Below, 12 crystals that contain indium are examined one at a time until one has a volume per atom within 0.7 Å³ of 31.4 Å³. Each volume per atom is calculated with PBE in VASP.

Each candidate's mean atomic mass is known in advance and appears in the table below.

```
candidate  structure  mean atomic mass (u)
InCd2         I4/mmm                   113
Ga3InP4         Cmmm                    56
GaIn3P4       P4/mmm                    67
InSe              P1                    97
Al3InAs4        Amm2                    62
Al2InN3           P1                    35
GaIn3P2       P4/mmm                    79
InSb2       fluorite                   119
InO2        P4_2/nnm                    49
InHgSe        P4/mmm                   131
AlIn3Sb2      P6/mmm                   102
GaInO         P6/mmm                    67
```

In earlier results for crystals that contain indium, the volume per atom was mostly larger when the mean atomic mass was higher. The next candidate is chosen with this in mind. Starting with GaIn3P2, we obtain 26.0 Å³. Too low. Moving to a higher mean atomic mass, the search takes AlIn3Sb2, at 102 u, which returns 29.3 Å³. Drawing a straight line through the last two results, we expect the target near a mean atomic mass of 117 u. InSb2, with 119 u, is the nearest remaining candidate and gives 31.7 Å³. This crystal is the one the search was for. It took three runs to find it.